Searching crystals of space group R3 for a target minimum direct gap

The aim is a minimum direct gap of 1.25 eV, within 0.10 eV, among 8 crystals of space group R3. Each candidate gets its own HSE06 calculation in VASP 6.6.1. Relaxation of the structures was done separately, with PBE+D3(BJ), ahead of these runs. Candidates and their known mean atomic mass:

| candidate | mean atomic mass (u) |
|---|---|
| ScGaCl6 | 41 |
| SnPbI6 | 136 |
| ScAlCl6 | 36 |
| Sn3SeS5 | 66 |
| LuScCl6 | 54 |
| HfCdCl6 | 63 |
| SnPbBr6 | 101 |
| MgGeBr6 | 72 |

Earlier results for crystals of space group R3 show that those with a higher mean atomic mass mostly have a smaller minimum direct gap. This guides the choice among the candidates.

The search starts with ScAlCl6, whose minimum direct gap comes out at 5.43 eV.

Above target, so the next pick is SnPbI6, whose mean atomic mass, 136 u, is higher. Result: 1.32 eV.

This is the crystal we were looking for, so the search stops here.